## Locating the biaxial strain in the (100) plane that gives AlGa4InAs2P4 (Cm) a chosen mean nearest-neighbour distance

Calculations with PBEsol, run in the unnamed plane-wave code, are used to find the biaxial strain in the (100) plane at which AlGa4InAs2P4 (Cm) has a mean nearest-neighbour distance of 2.409 Å to within 0.003 Å. The choice of setting is confined to -2, -1, 0, +1 and +2 %.

Starting at 0 % gives 2.386 Å.

Because stretching a crystal usually moves its atoms apart, a value that is too low points towards +1 %. That setting yields 2.400 Å.

The straight line through the two most recent runs meets the target at about +1.6 %. At +2 %, the nearest setting, the result is 2.410 Å.

This is within the tolerance, so the search ends.